The question is at which biaxial strain in the (0001) plane the density of Ga5In3Se6S2 (P3m1) reaches 4.92 g/cm³, within 0.01 g/cm³. I answer it with r2SCAN+D3(BJ) calculations in VASP. Keep in mind that the setup allows -1, 0, +1 and +2 % and nothing else.

I start at 0 % and get 5.00 g/cm³. The value so far is too high. Since stretching a crystal usually lowers its density, I move to +1 %, which gives 4.92 g/cm³. That result is close enough to 4.92 g/cm³, and the search ends after two runs.